**TaNb5As2P4 (Imm2): setting the mean nearest-neighbour distance by way of the biaxial strain in the (001) plane**

For TaNb5As2P4 (Imm2), where does the mean nearest-neighbour distance hit 2.540 Å, to within 0.001 Å, as we vary the biaxial strain in the (001) plane? We find out with PBEsol in VASP 6.6.1. What we have to work with is a fixed set of settings, namely -0.5, 0, +0.5 and +1 %.

Our opening run at 0 % yields 2.531 Å.
The value so far is too low, and since stretching a crystal usually moves its atoms apart, the next setting to try is +1 %, which gives 2.540 Å.
That is within the tolerance of the target, so the search stops here.